The target is a volume per atom of 15.831 Å³ for Pt4SiGe3 (Pm), to within 0.030 Å³. The setting varied is biaxial strain in the (100) plane, and each run uses r2SCAN in VASP 6.6.1. The data cover the settings -2, -1, 0, +1 and +2 % and no others.

Starting at 0 % yields 16.109 Å³. The value so far is too high. Since stretching a crystal usually gives it more volume, the next setting is −1 %, on the side this points to. It gives 15.961 Å³. Drawing a straight line through the two latest results puts the target near −1.9 %. At −2 %, the nearest setting, the result is 15.829 Å³. With that, the result lies within the tolerance, and the search stops after three runs.